**Search for a given surface energy among films with (10-10) faces that contain nickel**

This entry seeks, among 13 films with (10-10) faces that contain nickel, one with a surface energy of 2.4 J/m², within 0.1 J/m². The surface energy is calculated for one candidate at a time with PET-OMat-S in UPET 0.3.1.

Known values of the mean nearest-neighbour distance from earlier calculations are collected for all candidates here.

```
candidate,crystal structure,film,mean nearest-neighbour distance (Å)
Ni3Sn(10-10),P6_3/mmc,4.5 Å,2.44
NiCu3Pt2(10-10),P-3m1,4.7 Å,2.48
ThInNi(10-10),P-62m,6.3 Å,2.78
ZnNiTe2(10-10),P-3m1,7.3 Å,2.66
Ni(10-10),hcp,16.9 Å,2.45
MnNi(10-10),R-3m,3.5 Å,2.35
Ni3C(10-10),R-3c,5.2 Å,1.82
NiCuTe2(10-10),P-3m1,3.6 Å,2.62
AlNi(10-10),R-3m,4.7 Å,2.42
InNi(10-10),P6/mmm,16.5 Å,2.60
HfNi2Sb(10-10),P6_3/mmc,7.3 Å,2.43
Ni2Cu7(10-10),P-31m,11.2 Å,2.47
NiRuSi(10-10),P-62m,17.3 Å,2.40
```

Among films with (10-10) faces that contain nickel, a larger mean nearest-neighbour distance has mostly gone with a lower surface energy in earlier results, and the search uses this to choose.

1. The search opens with NiCu3Pt2(10-10), whose surface energy comes out as 1.8 J/m².
2. With the result too low, MnNi(10-10) is chosen for its smaller mean nearest-neighbour distance of 2.35 Å. It returns 2.4 J/m².

The search ends here, since this crystal meets the target of 2.4 J/m².